**Finding a crystal with a set formation energy among crystals that contain vanadium**

Among 10 crystals that contain vanadium, which reaches a formation energy of -2.32 eV/atom to within 0.08 eV/atom? VASP 6.6.1 calculations with PBE, one candidate at a time, will tell. The mean nearest-neighbour distance of each candidate is known from earlier calculations:

<table>
<tr><th>candidate</th><th>structure</th><th>mean nearest-neighbour distance (Å)</th></tr>
<tr><td>NbV5Sn2</td><td>P-4m2</td><td>2.53</td></tr>
<tr><td>V2AlCu</td><td>P3m1</td><td>2.64</td></tr>
<tr><td>VPd2PtSi4</td><td>Pm</td><td>2.46</td></tr>
<tr><td>V3SnO8</td><td>Immm</td><td>1.95</td></tr>
<tr><td>KV2SbO8</td><td>R-3</td><td>1.85</td></tr>
<tr><td>VCu3S4</td><td>P-43m</td><td>2.25</td></tr>
<tr><td>V2O5</td><td>Pbam</td><td>1.70</td></tr>
<tr><td>TaVC2</td><td>R-3m</td><td>2.15</td></tr>
<tr><td>GdV2Ge2</td><td>I4/mmm</td><td>2.64</td></tr>
<tr><td>VInO4</td><td>Cmcm</td><td>1.79</td></tr>
</table>

Guide for the choice: in earlier results for crystals that contain vanadium, the formation energy was mostly higher where the mean nearest-neighbour distance was larger.

VInO4 comes first and gives -2.07 eV/atom. Above the target. Next is V2O5, whose mean nearest-neighbour distance is smaller at 1.70 Å, with a result of -2.27 eV/atom. This crystal matches the target value -2.32 eV/atom, so the search stops after two runs.